# Searching crystals of space group P-6c2 for a given volume per atom

Using PBE+U in VASP, I calculate the volume per atom of one candidate at a time until one of 8 crystals of space group P-6c2 reaches 15.29 Å³, within 0.20 Å³.

The mean atomic mass of each candidate is already known and is listed below.

```json
[
  {"candidate": "NaFeAs3O9", "mean atomic mass (u)": 31.97},
  {"candidate": "BaVGe3O9", "mean atomic mass (u)": 39.30},
  {"candidate": "RbZn3NiF9", "mean atomic mass (u)": 36.52},
  {"candidate": "NaMnBe3F9", "mean atomic mass (u)": 19.71},
  {"candidate": "RbMnBe3F9", "mean atomic mass (u)": 24.17},
  {"candidate": "CsMnBe3F9", "mean atomic mass (u)": 27.56},
  {"candidate": "KMnBe3F9", "mean atomic mass (u)": 20.86},
  {"candidate": "RbMnZn3F9", "mean atomic mass (u)": 36.25}
]
```

Earlier results on crystals of space group P-6c2 link a higher mean atomic mass to a larger volume per atom in most cases, and I rely on that when picking candidates. First I calculate NaMnBe3F9, which gives 12.90 Å³. That is too low, so I turn to a crystal with a higher mean atomic mass: RbMnBe3F9, whose mean atomic mass is 24.17 u. It gives 14.59 Å³. Fitting a straight line through the two latest results, I estimate a mean atomic mass of about 26.02 u. No remaining crystal is closer than CsMnBe3F9, with 27.56 u, which gives 15.27 Å³. This candidate is the one I wanted, found after three runs.